This entry documents a search for the biaxial strain in the (111) plane at which Si (diamond) attains a density of 2.25 g/cm³ (tolerance 0.01 g/cm³), using SCC-DFTB in DFTB+. The search is restricted to the computed settings, namely -2, -1, 0, +1 and +2 %.

Starting at 0 %, the value obtained is 2.29 g/cm³. As stretching a crystal usually lowers its density, and the value obtained so far was too high, the search continued with +2 %. The result was 2.22 g/cm³.

From the last two points, a linear estimate puts the target at roughly +1.1 %. The nearest setting is +1 %, where the result is 2.26 g/cm³. As the result falls within the tolerance, the search is complete.